Finding the strain along [001] under uniaxial stress that gives WMoSi4 (C2/m) its target density

At which strain along [001] under uniaxial stress does the density of WMoSi4 (C2/m) hit 8.306 g/cm³, within 0.010 g/cm³? We find out by running PET-MAD-S 1.6 calculations in UPET. Keep in mind that the calculations can only be done at -3, -1.5, 0, +1.5 and +3 %.

We start at +1.5 % and get 8.082 g/cm³.
So far the result is too low. We know that stretching a crystal usually lowers its density, so that points to 0 % as the next setting. It gives 8.160 g/cm³.
The straight line through the two most recent runs hits the target around -2.8 %. At -3 %, the nearest available setting, we get 8.306 g/cm³.
Close enough to the target of 8.306 g/cm³, so we are done after three runs.

Here is the full list of runs described above, in order:

| strain (%) | density (g/cm³) |
|---|---|
| 1.5 | 8.082 |
| 0 | 8.160 |
| -3 | 8.306 |